## Finding a target formation energy among crystals of four elements

This section records a search among 15 crystals of four elements for one with a formation energy of −2.8966 eV/atom, within 0.1000 eV/atom. Each candidate was calculated in turn with PBE in GPAW.

The table below lists the volume per atom of each candidate, taken from earlier calculations.

```
candidate           volume per atom (Å³)
BaAl2PbO6 (P4/mmm)                11.659
HfSi3Ge2C2 (Cmm2)                 16.468
LaSc2AlO6 (R3)                    12.249
SrZrAl2O6 (P4/mmm)                10.340
YPb2BiO6 (Fm-3m)                  15.735
SrY2SnO6 (R32)                    15.484
In2Ag8AuSb (Amm2)                 19.471
VMoCl2F6 (Fm-3m)                  13.598
ScTaSi2O8 (I-4m2)                 10.691
Zn3HgSeS3 (P3m1)                  22.497
KScSn2O6 (P4/mmm)                 13.112
Na2TaNbO6 (Fm-3m)                 12.562
KHf2BiO6 (P4/mmm)                 14.184
HfTiRuN3 (P3m1)                   10.409
ZrHfGeO6 (P3m1)                   10.522
```

I relied on a trend seen in earlier results for crystals of four elements: where the volume per atom is larger, the formation energy is mostly higher as well.

A first run for Na2TaNbO6 gives −2.5589 eV/atom.

The result lies above the target, so the next candidate was BaAl2PbO6, with a smaller volume per atom of 11.659 Å³. Its result is −2.0887 eV/atom.

The result for BaAl2PbO6 moved away from the target, against the rule of thumb, so the volume per atom is not all that counts. I continue the search. Since the result is too high, the next candidate has a smaller volume per atom. I chose HfTiRuN3 (10.409 Å³), which gives −0.9108 eV/atom.

Against the rule of thumb, HfTiRuN3 took the result further from the target. The volume per atom alone does not decide the outcome, and the search goes on. Since the result is too high, the next candidate has a smaller volume per atom. I chose SrZrAl2O6 (10.340 Å³), which gives −2.8712 eV/atom.

This is the crystal sought, with a value that matches −2.8966 eV/atom within the tolerance.